Searching aluminium-doped crystals for a target substitution energy

Target: a substitution energy of 1.57 eV, within 0.10 eV. The candidates are 9 aluminium-doped crystals. Their substitution energy is calculated one by one with r2SCAN in VASP. Earlier calculations supply the change in volume per atom. The table gives it for every candidate.

\begin{tabular}{lrrr}
\hline
candidate & crystal structure & defect & change in volume (\%) \\
\hline
NaH & rock salt & Al-doped, cell of 32 atoms & 4.1 \\
MgGa2SnAs4 & I-42m & Al-doped, cell of 32 atoms & 0.0 \\
Si5Ge2Sn & P3m1 & Al-doped, cell of 32 atoms & 0.3 \\
YGa2N3 & P3m1 & Al-doped, cell of 24 atoms & -0.8 \\
Si5Ge9 & R3m & Al-doped, cell of 42 atoms & 0.2 \\
Si2Ge & P3m1 & Al-doped, cell of 24 atoms & 1.2 \\
GaInAsN & I2\_12\_12\_1 & Al-doped, cell of 32 atoms & -1.8 \\
Sc3InN4 & C2/m & Al-doped, cell of 32 atoms & -2.2 \\
Zn2CdS3 & P3m1 & Al-doped, cell of 24 atoms & -0.8 \\
\hline
\end{tabular}

Among aluminium-doped crystals, a larger change in volume per atom mostly goes with a higher substitution energy. Earlier results show this. The choice of candidate follows from it.

A first calculation for Al-doped MgGa2SnAs4 gives −0.38 eV. The result is too low. Next comes Al-doped Si2Ge, with a larger change in volume per atom of 1.2 %. Its value is 0.87 eV. The value falls short. A larger change in volume per atom should help. Al-doped NaH has 4.1 % and gives 2.53 eV. After three runs, the search stops. The wanted crystal should have a change in volume per atom from 1.2 % to 4.1 %. That follows from the results and the rule used so far. No candidate left to try lies in this interval. The closest result is that of Al-doped Si2Ge, with 0.87 eV.